Which pressure gives CdTe (wurtzite) the wanted lattice parameter a

Question: which pressure brings the lattice parameter a of CdTe (wurtzite) to 4.6098 Å, within 0.0030 Å? Method: PET-OMat-S+D3(BJ) in UPET 0.3.1. No setting other than 0, 0.5, 1 and 1.5 GPa is open for a run.

The first run, at 0.5 GPa, gives 4.5891 Å.

A value that is too low calls for a change of setting. It is known that pressure usually shortens the lattice parameters. This points to 0 GPa. With 0 GPa, the value is 4.6081 Å.

The result meets the target within the tolerance. No further runs are needed.